There are 12 crystals of space group R3m to choose from. The target is an elastic constant C13 of 218 GPa, with a tolerance of 7 GPa. The candidates are calculated one after another with PET-OMAD-S in UPET 0.3.1. The next table shows one value per candidate. It is the mean nearest-neighbour distance, taken from earlier calculations.

```
candidate    mean nearest-neighbour distance (Å)
Zr3Ta2Nb2N7                                2.206
InCdPS                                     2.524
CdSnAsN                                    2.321
SrCaNCl                                    2.603
AlGa3InP5                                  2.372
CdHg4S5                                    2.537
AlGa2In2As5                                2.501
LuYBiAs                                    2.911
CdGeSbP                                    2.524
Ti3Ta2Nb2N7                                2.136
Zr3HfWC5                                   2.278
In8SbAs4P3                                 2.596
```

Among crystals of space group R3m, a larger mean nearest-neighbour distance mostly goes with a lower elastic constant C13. This is known from earlier results. It helps us choose the next candidate. The first candidate is In8SbAs4P3. Its elastic constant C13 comes out as 32 GPa. The value lies below the target. A crystal with a smaller mean nearest-neighbour distance is therefore next. This is Ti3Ta2Nb2N7, at 2.136 Å. The result is 243 GPa. Following a linear estimate, the target should lie at a mean nearest-neighbour distance of about 2.191 Å. No remaining crystal is closer to this than Zr3Ta2Nb2N7, at 2.206 Å. Its result is 216 GPa. The result lies within the tolerance. This crystal is the answer, found after three runs.